Calculations with r2SCAN in VASP 6.6.1 are used to find which of 9 crystals of three elements has an elastic constant C11 of 237.8 GPa to within 8.0 GPa, treating one candidate at a time.

Values of the volume per atom from earlier calculations are available for all candidates and are collected below.

```
candidate	volume per atom (Å³)
Cs2HfI6 (Fm-3m)	45.601
GaAlSb2 (P3m1)	29.209
MgHfO3 (R3m)	13.762
K4CdP2 (R-3m)	36.109
CaCd2P2 (P-3m1)	22.465
NbWC2 (P4/mmm)	10.873
GaAuTe2 (I-42d)	30.022
Ga2TeS2 (I4_1md)	25.973
Ca3SiO (Pm-3m)	20.859
```

In earlier results for crystals of three elements, the volumes per atom and elastic constants C11 mostly move in opposite directions: a larger volume per atom goes with a lower elastic constant C11. The search draws on this.

The search starts with NbWC2, for which the calculation gives 585.7 GPa. This is above the target, so a crystal with a larger volume per atom is taken next. The choice is GaAlSb2, whose volume per atom is 29.209 Å³, and it gives 103.4 GPa. On a linear estimate from the last two results, the target corresponds to a volume per atom of about 24.099 Å³. The nearest remaining candidate is CaCd2P2, with 22.465 Å³. It gives 122.7 GPa. The result lies below the target. Moving to a smaller volume per atom, the next candidate is MgHfO3 (13.762 Å³), which gives 237.0 GPa. This satisfies the tolerance, so the crystal is the one sought. The search required four runs in total.